## A crystal with a chosen formation energy among crystals that contain hafnium

Candidates from a set of 11 crystals that contain hafnium are calculated one at a time with PBEsol in the unnamed plane-wave code, until one shows a formation energy of -0.47 eV/atom within 0.10 eV/atom. We collect the mean nearest-neighbour distance of the candidates, taken from earlier calculations, in the following table.

```
candidate	structure	mean nearest-neighbour distance (Å)
Hf2CN	R3m	2.12
Zr4Hf2Ni3Pt3Ge6	P-4m2	2.57
KLaHf2O6	Amm2	2.18
Hf2TiVSi4	Pmm2	2.62
HfV2N3	P-3m1	2.09
Sr2HfTaO6	P4/mmm	2.18
ZrHfSiGe	Pm	2.60
HfMnIrGe	F-43m	2.65
HfTi2VO8	Pmm2	1.93
HfNbCN	I4_1md	2.21
HfGaN2F	P-6m2	1.97
```

Among crystals that contain hafnium, a larger mean nearest-neighbour distance mostly goes with a higher formation energy in earlier results. We use this trend to choose the next candidate.

For HfTi2VO8, the first candidate, we obtain a formation energy of -2.89 eV/atom. Being below the target, this points to a crystal with a larger mean nearest-neighbour distance, and Zr4Hf2Ni3Pt3Ge6, at 2.57 Å, yields -0.90 eV/atom. To bring the value up, we select HfMnIrGe, whose mean nearest-neighbour distance of 2.65 Å is larger, and obtain -0.45 eV/atom. The result identifies this crystal as the one sought.